The goal is a Young's modulus of 323 GPa, with a tolerance of 10 GPa. We go through 11 crystals that contain barium one at a time and calculate the Young's modulus with r2SCAN in the unnamed plane-wave code. The table below collects the mean nearest-neighbour distance of the candidates from earlier calculations.

| candidate | structure | mean nearest-neighbour distance (Å) |
|---|---|---|
| BaHfZn2 | P4/mmm | 2.99 |
| BaSrBiCl | P4/mmm | 3.36 |
| BaB6 | Pm-3m | 1.95 |
| BaSnO2 | P4mm | 2.31 |
| BaCaTi2O6 | Fm-3m | 2.13 |
| BaSrHf2O6 | Cmmm | 2.22 |
| CsBa2AsBr2 | P-6m2 | 3.42 |
| BaBe3O4 | P-62c | 1.73 |
| Ba2TiSnO6 | Amm2 | 2.13 |
| BaCuAgO2 | C2/c | 2.03 |
| Ba2GaOsO6 | Fm-3m | 2.16 |

The choice follows a trend in earlier results for crystals that contain barium: where the mean nearest-neighbour distance is larger, the Young's modulus is mostly lower.

1. We start with BaSrBiCl, which gives 44 GPa.
2. Too low, so we turn to BaB6, whose mean nearest-neighbour distance of 1.95 Å is smaller. It gives 318 GPa.

The search therefore ends with this crystal as the one sought.